Aim: find the strain along [100] under uniaxial stress at which HfWO4 (P2_1) has a density of 10.590 g/cm³ (tolerance 0.010 g/cm³). Method: PBE, run in VASP 6.6.1. We are restricted to 0, +1.2, +2.4 and +3.6 %. Any other setting cannot be run.

Run 1, at 0 %, gives 10.618 g/cm³. +2.4 % next, because the value is too high and stretching a crystal usually lowers its density. Result: 10.518 g/cm³.

The last two runs, joined by a straight line, meet the target at roughly +0.7 %. Using +1.2 %, the nearest available, gives 10.569 g/cm³. Neither 0 % nor +1.2 % is within tolerance, though the target (10.590 g/cm³) lies between their results and the two are neighbouring settings. The closer of the two is +1.2 %, with 10.569 g/cm³. By straight-line interpolation the target would be reached near +0.7 %.